Which of 14 crystals that contain zirconium has a band gap of 3.1 eV, within 0.1 eV? To answer this, candidates are calculated one after another using PW91 in ABINIT. Prior to these calculations, all structures had been relaxed using PBEsol. The table below lists the known mean atomic mass of each candidate.

| candidate | structure | mean atomic mass (u) |
|---|---|---|
| ZrSO | P4/nmm | 46.43 |
| Zr2PbO3 | P-6m2 | 72.94 |
| ZrTaC2 | P-3m1 | 74.05 |
| ZrO2 | P2_1/c | 41.07 |
| PbZrO3 | P4mm | 69.28 |
| PbZrO3 | Amm2 | 69.28 |
| ZrGeO4 | I-4m2 | 37.98 |
| ZrSiGe | F222 | 63.98 |
| ZrTiPb2O6 | I4mm | 64.95 |
| Ba2ZrTiO6 | Pmm2 | 50.97 |
| ZrTiSi2 | Pmmn | 48.82 |
| ZrHfNi6 | P-6m2 | 77.73 |
| ZrTaC2 | P3m1 | 74.05 |
| ZrHf2TiO8 | I-4 | 52.01 |

For crystals that contain zirconium, previous results indicate that the band gap is mostly smaller where the mean atomic mass is higher, and the search makes use of this. First to be calculated is Zr2PbO3, with a band gap of 0.0 eV. This is too low, so a crystal with a lower mean atomic mass comes next: ZrSO, whose mean atomic mass is 46.43 u. It gives 0.7 eV. With the value below the target, a candidate with a lower mean atomic mass is needed, and ZrGeO4 (37.98 u) gives 3.1 eV. With this the search is complete after three runs: this is the crystal required.